# Dependence of the volume per atom of BiTe (P-3m1) on biaxial strain in the (0001) plane

This section determines the biaxial strain in the (0001) plane required for BiTe (P-3m1) to reach a volume per atom of 34.332 Å³ within 0.040 Å³. All runs were performed in CP2K 2026.2 at the PBE+D3(BJ) level. Of all conceivable settings, runs are possible only at 0, +0.8, +1.6 and +2.4 %.

The search was started at 0 %, where a value of 34.073 Å³ was obtained. It is known that stretching a crystal usually gives it more volume. Because the current value is too low, +1.6 % was chosen next, and it yielded 34.547 Å³. From a straight line through the last two points, the target is expected at approximately +0.87 %, so the nearest available setting, +0.8 %, was used next, giving 34.311 Å³. This lies within the tolerance, and the search was completed.